A worked example: setting the lattice parameter a of CaMg3Se4 (Cm) through the pressure

This section shows how the pressure needed for a lattice parameter a of 13.76 Å in CaMg3Se4 (Cm) can be found by calculation. We accept a deviation of 0.02 Å and use r2SCAN in the unnamed code. The available settings are limited to 0, 1, 2 and 3 GPa, and the answer must be sought among these.

The first run, at 0 GPa, gives 15.77 Å. Our result is too high, and we use what is known to decide the next step. As pressure usually shortens the lattice parameters, the appropriate setting is 1 GPa. With it we obtain 13.83 Å. We are still short of the target, although the direction is right. We therefore proceed to 2 GPa and find 13.76 Å. Since this value is close enough to the target of 13.76 Å, the search is complete. It took three runs.